Goal: among 11 crystals that contain hafnium, find one whose shear modulus is 89 GPa, allowing 2 GPa either way. We run PET-OMAD-S in UPET 0.3.1 for one candidate at a time.

We start from the mean nearest-neighbour distance of the candidates, which earlier calculations have already provided.

\begin{tabular}{lr}
\hline
candidate & mean nearest-neighbour distance (Å) \\
\hline
Hf3VC2N2 (P3m1) & 2.2335 \\
BaSrHf2O6 (P4/mmm) & 2.2240 \\
Hf2NbWGe8 (Pmmm) & 2.7454 \\
Hf4TiTa5Si6 (P3) & 2.6216 \\
HfMoSi (Ima2) & 2.6070 \\
ZrHf2C2N (P-3m1) & 2.2740 \\
Hf4AlC3 (P6\_3/mmc) & 2.3401 \\
Hf2Ta3 (C2/m) & 2.8374 \\
Hf2Si2SeS (P4mm) & 2.6172 \\
HfNiSn (half-Heusler) & 2.6165 \\
ZrHfSi4 (P-1) & 2.5568 \\
\hline
\end{tabular}

Earlier results for crystals that contain hafnium show that those with a larger mean nearest-neighbour distance mostly have a lower shear modulus. We use that to pick the next candidate. Our first calculation is for Hf2Si2SeS. The result is 80 GPa. Too low, so the next candidate should have a smaller mean nearest-neighbour distance. We take ZrHfSi4 (2.5568 Å) and get 93 GPa. A linear estimate from the last two results points to a mean nearest-neighbour distance of roughly 2.5754 Å. The closest remaining candidate is HfMoSi, at 2.6070 Å, which gives 88 GPa. This crystal meets the target of 89 GPa within the tolerance, and the search ends.